**Lattice parameter c of YC2 (I4/mmm) as a function of pressure**

Search for the pressure that brings the lattice parameter c of YC2 (I4/mmm) to 6.1014 Å, within 0.0060 Å. The values are calculated with SevenNet-0 in SevenNet. Runs can be made only at 0, 3, 6 and 12 GPa. Settings in between cannot be run.

The search begins at 0 GPa, with a result of 6.2142 Å.

Because pressure usually shortens the lattice parameters and the current value is too high, the next setting to try is 6 GPa. This yields 6.1524 Å.

Draw a straight line through the last two results. It meets the target at roughly 11.0 GPa. Next run: 12 GPa, giving 6.0975 Å.

The tolerance is met. The search stops here.